Which of 15 crystals of space group P6_3mc has a volume per atom of 16.570 Å³, within 0.700 Å³? The volume per atom is calculated for one candidate at a time with PBE in VASP 6.6.1.

The table lists the known mean atomic mass of every candidate.

```
candidate   mean atomic mass (u)
ErCoPb                    144.46
Nb2VCo6Ni3                 63.87
AgGeN                      64.84
Sc2BN3                     23.79
HfSi2C3                    45.12
CaGe2                      61.78
OsBC                       71.02
MgCdSe2                    73.66
Tm8In3Co                  146.24
YAuGe                     119.50
TaCuS2                     77.15
Ho8In3Co                  143.57
SrSnSe3                    88.65
NbTlSi2                    88.36
NdErNiP2                   86.43
```

Earlier results for crystals of space group P6_3mc show that those with a higher mean atomic mass mostly have a larger volume per atom, which guides the choice of candidates.

For AgGeN, the first candidate, the volume per atom comes out as 14.646 Å³. Too low, so the search turns to a higher mean atomic mass, choosing TaCuS2 (77.15 u), which gives 16.454 Å³. It is thus the crystal sought, found after two runs.